This section describes a search among 10 crystals that contain lanthanum for a density of 2.5 g/cm³, within a tolerance of 0.1 g/cm³. Each candidate was calculated in turn with SevenNet-l3i5 as implemented in SevenNet 0.13.0. The mean atomic mass of every candidate is known in advance and is listed below.

| candidate | structure | mean atomic mass (u) |
|---|---|---|
| La5AlO9 | P3m1 | 58 |
| LaMg7 | P4/mmm | 39 |
| LaScAu2O4 | C2/m | 80 |
| KLaTa2O6 | P4/mmm | 64 |
| LaNO4 | I4_1/amd | 36 |
| LaAg2 | Imma | 118 |
| LaAlNiSb | Pmn2_1 | 87 |
| LaZn2Al2 | P-3m1 | 65 |
| LaIn3 | Cu3Au type | 121 |
| LiLaHfTiO6 | F-43m | 47 |

Among crystals that contain lanthanum, a higher mean atomic mass mostly goes with a higher density, according to earlier results. This guides which candidate to try next.

The first candidate is KLaTa2O6, whose density comes out as 7.9 g/cm³. Since the result is too high, we moved to a lower mean atomic mass and calculated LaMg7 (39 u), obtaining 2.5 g/cm³. This crystal is the one we were looking for, and the search ends here.